## A wanted minimum direct gap among crystals that contain gallium

Question: which of 13 crystals that contain gallium reaches a minimum direct gap of 3.105 eV, within 0.100 eV? I answer it one calculation at a time, with HSE06 in VASP 6.6.1. All structures had been relaxed with r2SCAN first. Known mean atomic mass for all candidates:

```
candidate      structure  mean atomic mass (u)
Al2GaP3             P3m1                 36.10
ScAl2GaN4           P2/m                 28.08
GaAl3As4             R3m                 56.29
Ba4Y2ScGaSe10         Cm                 90.64
NbGaO4              C2/m                 37.77
Al2GaIn2Sb5          R3m                 96.21
GaCu2BS4           I-42m                 41.98
AlGa4In3P8            Pm                 56.13
GaHgSbTe             R3m                129.92
AlGaInSb3           P3m1                 96.13
AlGaIn2AsP3         Amm2                 61.77
GaAlAs2             P3m1                 61.64
AlGa3TlN5            R3m                 51.06
```

Previous results for crystals that contain gallium link mean atomic mass and minimum direct gap. Those with a higher mean atomic mass mostly have a smaller minimum direct gap, and I choose on that basis.

Starting with AlGa4In3P8: 1.703 eV. That is below the target. Next is ScAl2GaN4, with a lower mean atomic mass of 28.08 u. Result: 3.111 eV. This crystal fits, which ends the search.